The question addressed is which of 9 crystals of space group Pnnm that contain nitrogen reaches a mean nearest-neighbour distance of 2.13 Å, within 0.02 Å. The mean nearest-neighbour distance is obtained candidate by candidate from r2SCAN calculations in the unnamed plane-wave code. The mean atomic mass of each candidate is already known and is listed below.

```
candidate  mean atomic mass (u)
TiMoN2                     43.0
HfMoN2                     75.6
Zr2CN                      52.1
Hf2CN                      95.7
VMoN2                      43.7
SiN                        21.0
NbMoN2                     54.2
Ti2CN                      30.4
CN                         13.0
```

Since earlier results for crystals of space group Pnnm that contain nitrogen show a larger mean nearest-neighbour distance mostly where the mean atomic mass is higher, the candidates are chosen with this in view.

Hf2CN is calculated first. Its mean nearest-neighbour distance is 2.28 Å. This is too high, so a crystal with a lower mean atomic mass is taken next. The choice is HfMoN2, with a mean atomic mass of 75.6 u, and it gives 2.23 Å. A straight line through the last two results puts the target at a mean atomic mass of about 35.4 u. Of the remaining candidates, Ti2CN comes closest, at 30.4 u, and gives 2.13 Å. This crystal therefore meets the target of 2.13 Å, and the search concludes after three runs.